Target: electron mean free path at 300 K of NbB (Cmcm) equal to 16.7 nm within 0.1 nm, varying strain along [010] under uniaxial stress. Method PBEsol, code unnamed. There are no runs outside -1, -0.5, 0, +0.5 and +1 %, so intermediate settings cannot be checked.

Starting at 0 % gives 17.0 nm. Above the target, and one run cannot tell which way to move. At -1 %: 17.7 nm.

The last two runs, joined by a straight line, reach the target at roughly +0.43 %. At +0.5 %, the nearest possible setting, the result is 16.7 nm. This meets the target within the tolerance. Total: three runs.